**Matching a set electron affinity within a group of films that contain phosphorus**

This search covers 8 films that contain phosphorus. The goal is an electron affinity of 4.1 eV, within 0.1 eV. Candidates are calculated one at a time with LDA in Quantum ESPRESSO 7.5. The crystal structures were relaxed beforehand with r2SCAN. The band gap of each candidate was calculated earlier. The next table gives these values.

| candidate | crystal structure | film | band gap (eV) |
|---|---|---|---|
| CaCuP(11-20) | P6_3/mmc | 8.0 Å | 0.69 |
| AlInSbP(11-20) | R3m | 10.7 Å | 0.73 |
| AlIn2SbP2(010) | Imm2 | 10.7 Å | 0.40 |
| BP(110) | zinc blende | 9.6 Å | 0.37 |
| AlSiP3(001) | Pnma | 12.1 Å | 0.39 |
| AlInAsP(11-20) | P3m1 | 8.2 Å | 1.59 |
| Al3As2P(010) | Imm2 | 6.0 Å | 0.49 |
| Al3AsPN(11-20) | P3m1 | 5.5 Å | 0.65 |

For films that contain phosphorus, earlier results link two properties. A larger band gap mostly comes with a smaller electron affinity. We pick candidates with this in mind.

We start with AlIn2SbP2(010). The result is 4.4 eV. This is too high. So we pick a crystal with a larger band gap: Al3AsPN(11-20), with 0.65 eV. It gives 4.8 eV. Al3AsPN(11-20) did not behave as the rule of thumb predicts. Its result moved away from the target. The band gap is only a rough guide. We go on. We are above the target. Next is AlInSbP(11-20), with a larger band gap of 0.73 eV. Its result is 4.5 eV. Too high. We move to a larger band gap and choose AlInAsP(11-20) (1.59 eV). The result is 4.1 eV. The tolerance is met. We have found the crystal we were looking for.